At which pressure does the maximum zone-centre phonon frequency without LO shift of TiS2 (rutile) come to 417.1 cm⁻¹, within 2.0 cm⁻¹? Calculations with r2SCAN in the unnamed plane-wave code answer this. Runs are available only at the following settings: 0, 2, 4 and 6 GPa.

Starting at 0 GPa, the calculation gives 403.9 cm⁻¹. A first run at the edge of the range gave too low a value. There is nothing further out to try, so the search moves inward to 2 GPa, which yields 415.9 cm⁻¹. That is within the tolerance, so the search ends here.